At which biaxial strain in the (001) plane does the volume per atom of Mg4MnO5 (I4/mmm) reach 9.684 Å³, within 0.030 Å³? We answer this with rigid-ion Morse calculations in LAMMPS 22 Jul 2025. The accessible settings are restricted to -2, -1, 0, +1 and +2 %.

We begin at 0 % and obtain 9.812 Å³. With the value too high, the next step follows from physics: stretching a crystal usually gives it more volume. Hence -1 %, giving 9.685 Å³. This is within tolerance, and the search ends.